Task: tune the biaxial strain in the (001) plane until Si11Ge (P-4m2) has a volume per atom of 20.96 Å³, within 0.05 Å³. All runs are PBE in Quantum ESPRESSO 7.5. The available settings are limited to 0, +1.2, +2.4 and +3.6 %, and the answer must be sought among these.

Starting point 0 %, result 20.67 Å³.

With the value too low and knowing that stretching a crystal usually gives it more volume, we step over to +2.4 %. That run gives 21.29 Å³.

Drawing a straight line through the last two points puts the target near +1.1 %. So next is +1.2 %: 20.98 Å³.

Close enough to 20.96 Å³, so we're done.